The target was an ionisation energy of 6.17 eV, within 0.03 eV. The candidates were 8 films with (11-20) faces that contain sulfur. I calculated one at a time, with AM05 in SIESTA.

The table lists the mean nearest-neighbour distance of every candidate. These values come from earlier calculations.

| candidate | crystal structure | film | mean nearest-neighbour distance (Å) |
|---|---|---|---|
| NaBiSeS(11-20) | R3m | 6.1 Å | 2.7213 |
| ZnCd2SeS2(11-20) | P3m1 | 6.2 Å | 2.4180 |
| Hg2TeS(11-20) | R3m | 8.8 Å | 2.5844 |
| KYS2(11-20) | R-3m | 4.0 Å | 2.7257 |
| Cd2SeS(11-20) | R3m | 6.3 Å | 2.5307 |
| Cd3Hg3Te2S4(11-20) | – | 7 Å, S at the surface | 2.6367 |
| Zn3Cd2S5(11-20) | R3m | 7.8 Å | 2.3415 |
| ZnHgS2(11-20) | R3m | 5.9 Å | 2.3536 |

Among films with (11-20) faces that contain sulfur, a larger mean nearest-neighbour distance mostly goes with a lower ionisation energy. That guides the choice here.

1. First up was ZnHgS2(11-20). The result was 5.60 eV.
2. The result was below the target. So I went to a smaller mean nearest-neighbour distance and chose Zn3Cd2S5(11-20) (2.3415 Å). That gave 6.19 eV.

That matches 6.17 eV within the tolerance. This is the one. It took two runs.